Adjusting pressure to reach a target density for Cu2SeBr2 (Pmmm)

Goal: a density of 5.4 g/cm³ for Cu2SeBr2 (Pmmm), within 0.1 g/cm³, by adjusting the pressure. All runs use r2SCAN+D3(BJ) in VASP. Runs are possible at 0, 1, 2 and 4 GPa, and at no settings outside this list.

At 0 GPa, the first calculation yields 4.6 g/cm³. The value so far is too low. Since pressure raises the density, I moved to 1 GPa, which gave 4.9 g/cm³. From the last two runs, a linear estimate gives roughly 2.7 GPa. I use 2 GPa, as close as the settings allow, and get 5.1 g/cm³. A linear estimate from the last two runs puts the target near 3.5 GPa, so I run at 4 GPa, the closest setting available. It gives 5.4 g/cm³. With that, the target is met and no further runs are needed.

The table below lists every run described above, in the order I made them.

<table>
<tr><th>pressure (GPa)</th><th>density (g/cm³)</th></tr>
<tr><td>0</td><td>4.6</td></tr>
<tr><td>1</td><td>4.9</td></tr>
<tr><td>2</td><td>5.1</td></tr>
<tr><td>4</td><td>5.4</td></tr>
</table>